### The biaxial strain in the (001) plane that gives NaAlSi (P4/nmm) a chosen volume per atom

At which biaxial strain in the (001) plane does the volume per atom of NaAlSi (P4/nmm) come to 21.664 Å³, within 0.040 Å³? Calculations with SevenNet-0 in SevenNet 0.13.0 answer this. Runs are possible at -2, -1, 0, +1 and +2 % only.

A first run at 0 % returns 21.255 Å³.

So far the result is too low, and stretching a crystal usually gives it more volume. The next run therefore uses +2 % and yields 21.644 Å³.

This result is close enough to 21.664 Å³, and the search ends after two runs.